**Identifying, among films with (11-20) faces, a crystal with the required electron affinity**

Which of 11 films with (11-20) faces attains an electron affinity of 4.903 eV, within a tolerance of 0.060 eV? Candidates are calculated in turn, at the PBEsol level in SIESTA. All structures had been relaxed beforehand at the r2SCAN level. The band gap of every candidate is already known from previous calculations. The values are as follows.

```
candidate,crystal structure,film,band gap (eV)
AlBSbN(11-20),P3m1,3.4 Å,1.7
MgPbSeS(11-20),P-6m2,5.9 Å,0.6
Zn4HgTe5(11-20),R3m,4.4 Å,2.3
BaHfAs2(11-20),R-3m,8.0 Å,0.3
B2PN(11-20),R3m,7.2 Å,0.2
InAlN2(11-20),R3m,5.0 Å,0.5
ScGaN2(11-20),P3m1,6.7 Å,2.1
Cd5SeS4(11-20),R3m,8.3 Å,1.8
SrAlSnH(11-20),P3m1,8.9 Å,0.4
GaInAsN(11-20),P3m1,3.7 Å,1.9
Si3C(11-20),P3m1,6.7 Å,0.2
```

In earlier results for films with (11-20) faces, the band gaps and electron affinities have mostly moved in opposite directions, a larger band gap usually meaning a smaller electron affinity. The selection follows this pattern. Starting with SrAlSnH(11-20), one obtains an electron affinity of 3.279 eV. To raise the result, a candidate with a smaller band gap is needed, and B2PN(11-20) (0.2 eV) is calculated next, giving 4.879 eV. The result agrees with the target of 4.903 eV to within the tolerance, so this crystal is the one required.